**Finding the biaxial strain in the (11-20) plane that gives TiCo6Ge6 (P6/mmm) a chosen density**

The aim of this experiment is to find the biaxial strain in the (11-20) plane at which TiCo6Ge6 (P6/mmm) has a density of 7.93 g/cm³, with a tolerance of 0.02 g/cm³. The runs use PBE in CP2K. Within this protocol, a run can be made at each of -2, -1, 0, +1 and +2 %, and at no setting outside this list.

We begin at 0 %, which yields 8.14 g/cm³.

Because stretching a crystal usually lowers its density, a result that is too high tells us which side to search next. The protocol takes +2 % and obtains 7.93 g/cm³. This value satisfies the tolerance, so the protocol stops at this point.